**Search among crystals that contain indium for a crystal with a set minimum direct gap**

The question addressed is which of 11 crystals that contain indium has a minimum direct gap of 0.30 eV, within 0.07 eV. The minimum direct gap is calculated one candidate at a time with TPSS in VASP. Values of formation energy from earlier calculations are given below for each candidate.

```
candidate,structure,formation energy (eV/atom)
Sc5InN6,P-6m2,-1.52
Ga3InO6,Cm,-1.77
InAlN2,R3m,-0.56
ScInN2,Pmc2_1,-0.80
LiInO2,I4_1/amd,-1.78
AlInSbP,P-4m2,-0.18
Y2ScInN4,Pmmm,-1.31
Al2Ga3InAs6,P3m1,-0.34
GaInN2,R-3m,0.10
In4CO4,Cmc2_1,-0.92
Sc5InN6,P2/m,-1.63
```

In choosing candidates, use is made of earlier results for crystals that contain indium, in which a smaller minimum direct gap was mostly found where the formation energy was higher. A first calculation was made for Ga3InO6, giving 1.85 eV. The last result lies above the target, which points to a crystal with a higher formation energy. InAlN2, at -0.56 eV/atom, produces 0.67 eV. From a straight line through the last two points, the target is expected at a formation energy of about -0.18 eV/atom. The run was made for AlInSbP, whose formation energy of -0.18 eV/atom is closest, giving 0.25 eV. The result matches the target, 0.30 eV, and this crystal is accepted. The search is completed after three runs.